Goal: the biaxial strain in the (10-10) plane at which the density of Ba2LaTaO6 (R-3) reaches 7.04 g/cm³, within 0.02 g/cm³. Calculations use MACE-MPA-0 in MACE. The choice is limited to -2.4, -1.2, 0, +1.2 and +2.4 %. Runs at other settings are not possible.

First setting 0 %. The value comes out as 6.90 g/cm³. Current value: too low. Since stretching a crystal usually lowers its density, the search moves toward -2.4 %. The run at -2.4 % gives 7.08 g/cm³.

Since the target is between the values at -2.4 % and 0 %, the run goes to -1.2 %. It gives 6.98 g/cm³. No setting reaches the target of 7.04 g/cm³. The neighbouring settings -2.4 % and -1.2 % give results on either side of it. Neither result is within the tolerance. The closer one is -2.4 %, with 7.08 g/cm³. A straight line between the two results reaches the target at about -1.9 %.

Each run from the steps above is listed here. The order is the order of the runs.

| strain (%) | density (g/cm³) |
|---|---|
| 0 | 6.90 |
| -2.4 | 7.08 |
| -1.2 | 6.98 |